We look for a crystal with an effective hole mass of 1.926 mₑ, within 0.100 mₑ. There are 15 crystals of two elements to choose from. Each candidate is calculated on its own, with GLLB-SC in GPAW. We did not relax the structures with the same method. The relaxation was done before, with PBEsol. Here is the band gap for each candidate, taken from earlier calculations.

| candidate | structure | band gap (eV) |
|---|---|---|
| NaN3 | C2/m | 6.4 |
| IrF3 | R-3c | 2.3 |
| HfO2 | Pca2_1 | 7.5 |
| AlP | zinc blende | 2.8 |
| Ba2S3 | I4_1md | 3.1 |
| Na3Sb | P6_3/mmc | 1.9 |
| CdS | wurtzite | 2.5 |
| CaO | rock salt | 7.3 |
| AgCl | rock salt | 2.4 |
| TiO2 | C2/m | 5.0 |
| AlAs | wurtzite | 2.9 |
| GeC | zinc blende | 2.7 |
| CdF2 | P6_222 | 7.6 |
| Si9Ge | I-4 | 1.0 |
| Ca3P2 | P-3m1 | 2.2 |

Earlier results for crystals of two elements show a pattern. Those with a larger band gap mostly have a larger effective hole mass. This guides our choice.

We start with AlAs. Its effective hole mass comes out as 0.319 mₑ.

This is too low. So we pick a crystal with a larger band gap: NaN3, with 6.4 eV. It gives 2.009 mₑ.

This matches the target of 1.926 mₑ. The search ends here.